## La2Zn3Pd4Ge3 (P6/mmm): adjusting the share of Pd replaced by Ni to set the mean nearest-neighbour distance

Runs with PBEsol in VASP were used to locate the share of Pd replaced by Ni at which the mean nearest-neighbour distance of La2Zn3Pd4Ge3 (P6/mmm) equals 2.616 Å to within 0.010 Å. Runs are restricted to the following settings: 0, 25, 50, 75 and 100 %.

Starting at 0 %, the result is 2.713 Å.

The first result, taken at the outermost setting, exceeded the target. The search can only move one way from there, so 50 % followed, giving 2.648 Å.

Drawing a straight line through the last two results gives roughly 75 %. The next run is at 75 %, the nearest available setting, and gives 2.597 Å.

Neither 50 % nor 75 % gets within the tolerance of the target value 2.616 Å, although the target lies between their results and no setting lies between them. 75 % is nearer, at 2.597 Å. Linear interpolation between the two gives about 66 %.